Goal: find the strain along [110] under uniaxial stress at which the volume per atom of Ta2NbCo9 (P4/mmm) reaches 12.111 Å³, within 0.005 Å³. Calculations with SevenNet-0 in SevenNet 0.13.0 are used to answer this. Only -1.5, -0.75, 0, +0.75 and +1.5 % are available as settings for the runs.

Starting point 0 % yields 12.088 Å³.
With the value too low and the fact that stretching a crystal usually gives it more volume, +1.5 % is the next setting to run. It yields 12.138 Å³.
The target should fall at about +0.69 %, going by a straight line through the last two runs. +0.75 % is the nearest available choice and gives 12.113 Å³.
That is within tolerance, so the search stops here.